The biaxial strain in the (001) plane at which the strain normal to the plane of ZrTi3O8 (C2/m) attains 2.446 %, to within 0.200 %, is to be determined. For this purpose, calculations are carried out with PET-MAD-S 1.6 using UPET. The settings open to calculation are restricted to -2, -1, +1 and +2 %.

The first run, at -1 %, gives 1.237 %. Because the current result is too low and a crystal that is stretched in a plane usually gets thinner across it, the search proceeds to -2 %. The value found there is 2.412 %. With this result the target of 2.446 % is reached within the tolerance, and the search is ended.